Finding a target change in volume per atom among antimony-doped crystals

Question: which of 10 antimony-doped crystals has a change in volume per atom of −0.555 %, within 0.100 %? Method: MACE-MPA-0 in MACE 0.3.16, one candidate per run. Below is the distance to the site's neighbours for every candidate. These values were calculated earlier.

```
candidate  crystal structure                                                                defect  mean distance to neighbours (Å)
AuSnBi                  P3m1                                            Sb-doped, cell of 27 atoms                             2.79
Si3Ge                    R3m  Sb-doped, +4.5% biaxial strain in the (0001) plane, cell of 28 atoms                             2.65
PbF2                fluorite                                            Sb-doped, cell of 24 atoms                             2.50
Zn2CdS3                 P3m1                                            Sb-doped, cell of 24 atoms                             2.68
Si2GeSn                P-4m2     Sb-doped, +2% biaxial strain in the (001) plane, cell of 32 atoms                             2.64
Ba2ZnTeO6              Fm-3m                                            Sb-doped, cell of 40 atoms                             2.22
HfTiGe2O8              I-4m2                                            Sb-doped, cell of 24 atoms                             2.05
La5Pb3              P6_3/mcm                                            Sb-doped, cell of 32 atoms                             3.57
SrTiO3      cubic perovskite                                            Sb-doped, cell of 35 atoms                             1.99
Zn3TeSeS                P3m1                                            Sb-doped, cell of 36 atoms                             2.59
```

Earlier data on antimony-doped crystals link the distance to the site's neighbours to the change in volume per atom. A larger distance to the site's neighbours there mostly means a smaller change in volume per atom. This directs the search.

The first run is for Sb-doped Si2GeSn. Its change in volume per atom is −0.097 %.

The result is above the target. The next candidate should have a larger distance to the site's neighbours. Sb-doped Zn2CdS3, at 2.68 Å, gives 1.151 %.

The result for Sb-doped Zn2CdS3 moved away from the target, against the rule of thumb. The distance to the site's neighbours is not all that counts. As the result exceeds the target, the next candidate should have a larger distance to the site's neighbours. Sb-doped AuSnBi, with 2.79 Å, yields −0.274 %.

This is too high. A crystal with a larger distance to the site's neighbours is next: Sb-doped La5Pb3, with 3.57 Å. It gives −0.588 %.

That is close enough to −0.555 %. This crystal is the one looked for.